## Search among crystals that contain phosphorus for a target lattice thermal conductivity at 300 K

Which of 10 crystals that contain phosphorus has a lattice thermal conductivity at 300 K of 32 W/(m K), within 5 W/(m K)? Candidates are calculated one after another with PET-OMat-S in UPET 0.3.1. For each candidate, the known mean atomic mass is given in the following table.

```
candidate          mean atomic mass (u)
B7Sb2As2P3 (R3m)                     40
Al3GaP4 (P-43m)                      34
Al2In2BiP3 (Amm2)                    73
CsCd4P3 (P4/mmm)                     84
NaMgP (P4/nmm)                       26
Ga3AsP2 (I-4m2)                      58
AlIn5As3P3 (P3m1)                    77
Ga3P2N (I-4m2)                       48
Ga3SbP2 (Imm2)                       65
BP (zinc blende)                     21
```

In choosing among the candidates, use is made of the observation that, for crystals that contain phosphorus, a higher mean atomic mass mostly goes with a lower lattice thermal conductivity at 300 K. The first candidate is Al2In2BiP3, with a lattice thermal conductivity at 300 K of 8 W/(m K). Since the value is too low, Ga3SbP2 is calculated next for its lower mean atomic mass of 65 u. The result is 25 W/(m K). A straight line through the last two points meets the target at a mean atomic mass of about 62 u. The nearest remaining crystal is Ga3AsP2 (58 u), which gives 33 W/(m K). The search among the crystals ends here, since this one fulfils the condition.